The strain normal to the plane of Gd2O3 (P-3m1) should come to 1.6 %, within 0.2 %. The biaxial strain in the (11-20) plane that achieves this is sought with PET-OMat-S in UPET. At -1.6, -0.8, +0.8 and +1.6 % a run is possible, and at no other setting.

At -0.8 %, the first result is 0.8 %.

Current value: too low. It is known that a crystal that is stretched in a plane usually gets thinner across it. Accordingly, -1.6 % comes next and gives 1.6 %. Here the search ends, since the result is within the tolerance.